For Sn4Te2SeS (Pm), the biaxial strain in the (001) plane giving a band gap of 0.811 eV within 0.009 eV is located with r2SCAN calculations in VASP. The accessible settings are limited to -0.8, 0, +0.8 and +1.6 %.

Starting at +1.6 %, the result is 0.700 eV.

The value from the first run, made at an extreme setting, is below the target. The search therefore moves to the settings on one side, starting with +0.8 %, which gives 0.745 eV.

A linear estimate from the last two runs puts the target at about −0.37 %. The nearest setting available is 0 %, which gives 0.786 eV.

From a straight line through the last two results, the target lies at about −0.49 %. We run at −0.8 %, the nearest setting available, and obtain 0.832 eV.

Between the neighbouring settings −0.8 % and 0 % the result passes the target of 0.811 eV, yet neither run is within tolerance. The nearest result is 0.832 eV, from −0.8 %. Interpolating linearly gives about −0.43 % for the target.